## Tuning the density of AlGaIn2S6 (P-6m2) by pressure

Using MACE-MPA-0+D3(BJ) in MACE, I searched for the pressure at which AlGaIn2S6 (P-6m2) has a density of 4.244 g/cm³, within 0.009 g/cm³. I can only run the calculation at the following settings: 0, 1, 2 and 4 GPa.

At 4 GPa, the first run gives 4.352 g/cm³.

So far the value is too high. Since pressure raises the density, I moved to 1 GPa, which gives 4.228 g/cm³.

The target lies between the results at 1 GPa and 4 GPa, so I ran 2 GPa, which lies between them. It gives 4.271 g/cm³.

The search ends here without a match. 1 GPa and 2 GPa are neighbours among the available settings, and 4.244 g/cm³ lies between their results. Neither result is within the tolerance. Of the two, 1 GPa comes closest with 4.228 g/cm³. A linear interpolation places the target at about 1.4 GPa.